# Selecting among crystals that contain caesium by minimum direct gap

The aim here is to find which of 15 crystals that contain caesium has a minimum direct gap of 4.8 eV within 0.2 eV, calculating the minimum direct gap with PBEsol in FLEUR MaX-R8.1 for one candidate at a time. The geometries were taken from an earlier relaxation with PBE.

Known values of the mean atomic mass for all candidates are collected in the following table.

| candidate | structure | mean atomic mass (u) |
|---|---|---|
| CsPbBr2Cl | P4/mmm | 107 |
| CsCaF3 | cubic perovskite | 46 |
| CsNaTe | P4/nmm | 94 |
| CsCl | rock salt | 84 |
| CsCdI2Cl | Pmmm | 107 |
| CsSnBr2Cl | P4/mmm | 89 |
| Cs2SnPbI6 | P4/m | 135 |
| Cs2LaLuS4 | C2/m | 88 |
| Cs6I4O | R-3c | 120 |
| CsLi6BiO6 | R-3m | 34 |
| CsRbSn2I6 | P4/mmm | 122 |
| Cs2LiLuCl6 | Fm-3m | 66 |
| Cs2NaLaCl6 | Fm-3m | 64 |
| Cs2SnBr6 | Fm-3m | 96 |
| CsPbBr3 | I4/mcm | 116 |

Earlier results for crystals that contain caesium show that those with a higher mean atomic mass mostly have a smaller minimum direct gap, and this guided the choice of candidates.

The first calculation, for Cs6I4O, gives a minimum direct gap of 1.9 eV. Being too low, the result leads to CsCl, a candidate with a lower mean atomic mass of 84 u. Its calculation gives 4.7 eV. This crystal meets the target within the tolerance and ends the search.